The question is which of 11 films that contain silicon has an ionisation energy of 4.4 eV, within 0.1 eV. Candidates were calculated one after another with RPBE using GPAW. The crystal structures had previously been relaxed with PBE.

The following table gives the band gap of the candidates, taken from earlier calculations.

```
candidate       crystal structure              film  band gap (eV)
SiSn(0001)                  P-6m2  21.1 Å, H-capped           0.27
SnSiO4(100)               P-42_1m             9.1 Å           1.93
Si2GeC(11-20)                P3m1             8.7 Å           0.16
ZrSiO4(001)                I4_1/a            10.6 Å           3.78
SiGeSn2(11-20)                R3m   8.7 Å, H-capped           1.00
SiO2(010)                      Cc             8.8 Å           1.84
SiGeN2O(001)                 P2_1             9.7 Å           2.59
TiSiC2(11-20)                P3m1             9.7 Å           0.95
SiSnC2(11-20)              P6_3mc             6.7 Å           0.57
SiGeO4(110)                C222_1             5.1 Å           4.40
Si3N4(0001)                P6_3/m             4.4 Å           1.21
```

For films that contain silicon, earlier results indicate that the ionisation energy is mostly higher where the band gap is larger. This was taken into account when the candidates were chosen.

The search was begun with TiSiC2(11-20), for which 4.1 eV was obtained. Too low a result led to the choice of a crystal with a larger band gap, namely Si3N4(0001) (1.21 eV), which yielded 5.6 eV. According to a linear estimate, a band gap of about 1.00 eV is required. The nearest candidate left is SiGeSn2(11-20), at 1.00 eV, which gave 4.4 eV. Since the result corresponds to the target of 4.4 eV, this crystal was taken as the one sought.